Candidates from crystals of space group I-42d with a target density

To find which of 10 crystals of space group I-42d reaches a density of 3.98 g/cm³ within 0.07 g/cm³, the density is calculated for one candidate after another with PET-MAD-S 1.6 in UPET 0.3.1.

Known values of mean atomic mass for the candidates:

```
candidate  mean atomic mass (u)
LiGaSe2                      59
Zn2SiO4                      32
BeSnAs2                      69
CdSiP2                       51
CdPbAs2                     117
In2AsP                       84
CdSnSb2                     119
MgGeSb2                      85
LiGaS2                       35
LiGaTe2                      83
```

In earlier results for crystals of space group I-42d, the density is mostly higher when the mean atomic mass is higher. This is used to choose the next candidate.

First calculated: CdPbAs2, at 6.52 g/cm³. To bring the value down, LiGaS2 is taken next, with a lower mean atomic mass of 35 u. It gives 2.92 g/cm³. Joining the last two results by a straight line, the target corresponds to a mean atomic mass near 59 u. Next is LiGaSe2, at 59 u, giving 4.16 g/cm³. A straight line through the last two results puts the target at a mean atomic mass of about 56 u. Of the remaining candidates, CdSiP2 comes nearest, with 51 u. It gives 3.96 g/cm³. The target of 3.98 g/cm³ is met by CdSiP2, at 3.96 g/cm³, after four runs.